The question was at which pressure ZrRu (CsCl type) would have a change in volume per atom of -2.113 %, to within 0.100 %. Calculations with PET-OMat-S in UPET were used to answer it. Calculations could be done only for the settings 2, 4, 6 and 8 GPa, and no values between or beyond these were available.

A first run was made at 8 GPa. It gave -4.037 %.

The value from the first run was too low, and that run had been made at one end of the range of settings. This left only settings on one side, and of these 6 GPa was run next, giving -3.100 %.

A straight line through the last two runs reached the target at about 3.9 GPa. The nearest available setting was 4 GPa, which gave -2.117 %.

This result was close enough to the target of -2.113 %, and the search was stopped after three runs.

The runs were recorded in the table below in the same order as they were made.

| pressure (GPa) | change in volume (%) |
|---|---|
| 8 | -4.037 |
| 6 | -3.100 |
| 4 | -2.117 |